Goal: the strain along the line at right angles to a shortest lattice vector under uniaxial stress that brings the minimum direct gap of Ge4P2BrCl (single layer) to 1.632 eV, within 0.004 eV. Each run is a calculation with r2SCAN in VASP. The crystal structures had been relaxed with PBEsol before these calculations. The calculations can be set up at 0, +1.5, +3 and +6 %, and at no other settings.

I start at 0 %, which gives 1.501 eV.

The value from the first run, taken at an end of the range, was too low. The settings left to try all lie on the same side of it. Of these, +3 % is next, with a result of 1.621 eV.

Closer, but not there yet. I continue to +6 % and get 1.640 eV.

No setting reaches the target of 1.632 eV within the tolerance. The neighbouring settings +3 % and +6 % give results on either side of it, but neither is close enough. The closest is +6 %, with 1.640 eV. A straight line between the two results reaches the target at about +4.7 %.